Task: among 13 crystals that contain gallium, locate one whose minimum optical phonon frequency lies within 3.00 cm⁻¹ of 49.99 cm⁻¹. Each candidate gets its own PET-OMat-S calculation in UPET.

For each candidate, the bulk modulus is already known from earlier calculations. The table collects these values.

```
candidate           bulk modulus (GPa)
Al3GaFe2 (C2)                   119.08
Ga8As3P5 (Pm)                    67.64
GaCuHg2S4 (I-4)                  60.32
Ga2Pt3Sb2 (C2/m)                108.15
AlGa4P5 (I-4)                    76.33
Al2GaSbAs2 (I-4m2)               56.99
Al2Ga3Bi2Sb3 (R3m)               40.06
GaInN2 (P3m1)                   136.71
Ga5As4N (Imm2)                   67.99
GaCo3SnS2 (R-3m)                108.31
Hf6Ga2Re (P-62m)                114.17
ScZrGaAu (F-43m)                 99.75
GaB3P2N2 (P3m1)                 173.87
```

Earlier results for crystals that contain gallium show that those with a higher bulk modulus mostly have a higher minimum optical phonon frequency. This guides the choice of candidates.

GaCuHg2S4 goes first, with a minimum optical phonon frequency of 39.36 cm⁻¹. Too low. We pick AlGa4P5 with a higher bulk modulus of 76.33 GPa and obtain 112.20 cm⁻¹. The linear estimate from the last two results points to a bulk modulus near 62.66 GPa. The closest remaining candidate is Ga8As3P5, at 67.64 GPa. Result: 51.86 cm⁻¹. This crystal fits 49.99 cm⁻¹, so the search closes after three runs.